**Which of the crystals that contain fluorine has the wanted volume per atom**

Which of 10 crystals that contain fluorine has a volume per atom of 17.6 Å³, within 0.2 Å³? The volume per atom is calculated with PBE in Quantum ESPRESSO 7.5, one candidate at a time. For all candidates, the mean atomic mass is known in advance:

| candidate | mean atomic mass (u) |
|---|---|
| Na3HfF8 (Cmcm) | 33 |
| Na2NiF6 (Fm-3m) | 24 |
| KFeF3 (cubic perovskite) | 30 |
| BaGaAgF6 (P312) | 48 |
| Sr3CaF8 (Pm-3m) | 38 |
| GaHF2 (P4/mmm) | 27 |
| SrCd3F8 (Pm-3m) | 48 |
| Cd3Br2Cl2F2 (Fmmm) | 67 |
| K4MnPtF12 (R-3m) | 35 |
| CuBiF4 (Cmmm) | 58 |

In crystals that contain fluorine, as earlier results show, the volume per atom is mostly larger where the mean atomic mass is higher. This points to which candidate to take. We begin with Cd3Br2Cl2F2. Its volume per atom comes out as 29.7 Å³. The result is above the target. We therefore turn to a crystal with a lower mean atomic mass, namely Na3HfF8 (33 u), and obtain 16.3 Å³. A linear estimate based on the last two results points to a mean atomic mass of about 36 u. We take K4MnPtF12, whose mean atomic mass of 35 u is closest among those left, and get 16.7 Å³. Too low. A higher mean atomic mass should help, so the next candidate is Sr3CaF8, with a mean atomic mass of 38 u. It gives 16.0 Å³. For Sr3CaF8, the value went the wrong way, contrary to the rule of thumb. The mean atomic mass clearly does not decide everything, and we go on. Since the value is too low, we choose BaGaAgF6, whose mean atomic mass is higher, at 48 u. Its result is 17.7 Å³. Its value matches the target of 17.6 Å³ within the tolerance, and the search stops after five runs.